Which of 10 crystals of space group P3m1 that contain tellurium has a volume per atom of 27.724 Å³, within 0.500 Å³? We calculate the volume per atom one candidate at a time with SevenNet-0 in SevenNet 0.13.0. We start from the known mean atomic mass of all candidates:

| candidate | mean atomic mass (u) |
|---|---|
| Mg3TeSeS | 51.92 |
| Mg6TeSeS4 | 40.05 |
| AuSbTe2 | 143.48 |
| Cu7HgTe2S6 | 68.31 |
| MgCdTe2 | 97.98 |
| Zn7HgTe2S6 | 69.11 |
| Cd4TeSe3 | 101.77 |
| AlCuTe2 | 86.43 |
| Zn2Cd2TeSe3 | 90.01 |
| MgZn5Cd2Te8 | 99.80 |

For crystals of space group P3m1 that contain tellurium, earlier results link a higher mean atomic mass mostly to a larger volume per atom. We pick candidates with this in mind.

1. We start with Cd4TeSe3, which gives 31.464 Å³.
2. Since the value is too high, we choose AlCuTe2, with a lower mean atomic mass of 86.43 u, and obtain 28.026 Å³.

This meets the target 27.724 Å³, so this crystal is the one we look for. The search ends after two runs.